I want to find the share of S replaced by Se at which the band gap of NaYS2 (R-3m) reaches 2.089 eV, within 0.020 eV, using rVV10 calculations in Quantum ESPRESSO. Before these runs, the structures were relaxed with r2SCAN. Runs are possible at 0, 33.3, 50, 83.3 and 100 % and at no other setting.

I started at 0 % and got 2.251 eV.

My starting point was already at the end of the range, and the result there was too high. That leaves only one direction to go, so the next run was 50 %, which gave 1.989 eV.

A straight line through the last two runs reaches the target at about 31 %. The nearest setting available is 33.3 %, which gives 2.081 eV.

This is within tolerance, so the search ends after three runs.